## Search among crystals that contain tin for a given volume per atom

The task is to find which of 11 crystals that contain tin has a volume per atom of 14.529 Å³, within 0.700 Å³. The volume per atom is calculated for one candidate at a time with MACE-MPA-0 in MACE. For all candidates, the mean atomic mass is available in advance. The values are as follows.

<table>
<tr><th>candidate</th><th>structure</th><th>mean atomic mass (u)</th></tr>
<tr><td>SrSnS2</td><td>Pmm2</td><td>68</td></tr>
<tr><td>Sn2Pb3Te3Se2</td><td>Imm2</td><td>140</td></tr>
<tr><td>Hf3SnO8</td><td>I2_12_12_1</td><td>65</td></tr>
<tr><td>Fe3Mo3Sn2</td><td>P-6m2</td><td>87</td></tr>
<tr><td>Ti12TlSnPb2</td><td>P-6m2</td><td>82</td></tr>
<tr><td>GeSnBiSb3Te8</td><td>Pm</td><td>128</td></tr>
<tr><td>Sr2ZrSnO6</td><td>P4mm</td><td>48</td></tr>
<tr><td>CoNiPd2Si2Sn2</td><td>Pm</td><td>78</td></tr>
<tr><td>TiSnO4</td><td>Pmma</td><td>38</td></tr>
<tr><td>SrTiSnPbO6</td><td>P4mm</td><td>56</td></tr>
<tr><td>GeSnPb5C5</td><td>Cm</td><td>107</td></tr>
</table>

Earlier results for crystals that contain tin show that those with a higher mean atomic mass mostly have a larger volume per atom. This trend guides the choice of candidates here. The search began with GeSnPb5C5. Its volume per atom came out as 20.238 Å³. The value lies above the target. The next calculation was for Ti12TlSnPb2, which has a lower mean atomic mass (82 u), and the result was 18.406 Å³. The result exceeds the target. The next candidate is therefore Hf3SnO8, whose mean atomic mass is lower at 65 u. Its result was 14.218 Å³. The result matches the target of 14.529 Å³, so this is the crystal that was looked for. The search took three runs.